Problem: find the pressure for which the change in volume per atom of K2TeBrF6 (Fm-3m) is -5.2 %, within 0.5 %. Method: calculations with r2SCAN, carried out in VASP. We are restricted to runs at 1, 2, 3 and 4 GPa.

A first run is made at 2 GPa, and it gives -9.0 %.

Since the result is too low and one point alone does not give a direction, a second run follows at 1 GPa. The result is -5.3 %. This meets the target of -5.2 % within the tolerance, and the search ends.